# Search over the pressure for a target volume per atom in BN (R3m)

For BN (R3m), the pressure required for a volume per atom of 8.54 Å³ within 0.04 Å³ is located by successive rev-vdW-DF2 runs in VASP. Calculations are available only at the following settings: 0, 1.5, 3 and 4.5 GPa.

At 3 GPa, the initial calculation yields 8.28 Å³. The current value is too low. Since pressure lowers the volume per atom, the next run uses 0 GPa and gives 8.84 Å³. The linear estimate is 1.6 GPa. The nearest setting, 1.5 GPa, is calculated next and gives 8.52 Å³. This meets the target of 8.54 Å³ within tolerance, and the search stops.